What we want is the biaxial strain in the (001) plane at which Al3SbAs2 (Cm) has a mean nearest-neighbour distance of 2.502 Å, give or take 0.001 Å. To find it, we run PBEsol calculations in VASP 6.6.1. Our options for the calculation are 0, +1, +2 and +3 %. Any answer has to be one of these.

We start at 0 % and get 2.494 Å. So far the result is too low. We know that stretching a crystal usually moves its atoms apart. That points us to +2 %, which comes out at 2.510 Å. From a linear estimate based on the last two runs, the target should be near +1.0 %, so the next run is at +1 %, the nearest available, giving 2.502 Å. So we are within the tolerance of the target and can stop here.